# A target change in volume per atom among point defects in crystals that contain tantalum

Among 11 point defects in crystals that contain tantalum, the aim is to find one with a change in volume per atom of -1.21 %, within 0.10 %, by calculating the change in volume per atom with r2SCAN+D3(BJ) in VASP for one candidate after another. The distance to the site's neighbours of each candidate is known from earlier calculations and is listed below.

```json
[
  {"candidate": "HfTaTeSe3", "crystal structure": "Pm", "defect": "25% Y", "mean distance to neighbours (Å)": 2.77},
  {"candidate": "TaWTe2Se2", "crystal structure": "P3m1", "defect": "S-doped, cell of 24 atoms", "mean distance to neighbours (Å)": 2.43},
  {"candidate": "TaNbW2Se8", "crystal structure": "Pmm2", "defect": "As-doped, cell of 24 atoms", "mean distance to neighbours (Å)": 2.55},
  {"candidate": "TaMo3Se8", "crystal structure": "P-6m2", "defect": "Te-doped, cell of 36 atoms", "mean distance to neighbours (Å)": 2.71},
  {"candidate": "TaMoTeS3", "crystal structure": "P3m1", "defect": "N-doped, cell of 24 atoms", "mean distance to neighbours (Å)": 2.03},
  {"candidate": "TaMoSe2S2", "crystal structure": "P-6m2", "defect": "Bi-doped, cell of 24 atoms", "mean distance to neighbours (Å)": 2.68},
  {"candidate": "TaMoSe3S", "crystal structure": "P3m1", "defect": "16.7% P", "mean distance to neighbours (Å)": 2.44},
  {"candidate": "TaMoSeS3", "crystal structure": "P3m1", "defect": "8.33% As", "mean distance to neighbours (Å)": 2.52},
  {"candidate": "TaMoS4", "crystal structure": "P-6m2", "defect": "I-doped, cell of 24 atoms", "mean distance to neighbours (Å)": 2.75},
  {"candidate": "Ta2W2TeS7", "crystal structure": "P3m1", "defect": "P-doped, cell of 36 atoms", "mean distance to neighbours (Å)": 2.44},
  {"candidate": "TaWSeS3", "crystal structure": "P3m1", "defect": "5.56% Sb", "mean distance to neighbours (Å)": 2.89}
]
```

For point defects in crystals that contain tantalum, earlier results indicate that the change in volume per atom is mostly larger where the distance to the site's neighbours is larger. The search uses this as a guide. The first candidate is TaMoSeS3 with 8.33% As, and its change in volume per atom comes out as 0.31 %. Since the result is too high, the next candidate has a smaller distance to the site's neighbours. This is TaMoSe3S with 16.7% P, at 2.44 Å, and it gives -1.25 %. Since this is within the tolerance of the target value, this crystal is the one that was looked for, found after two runs.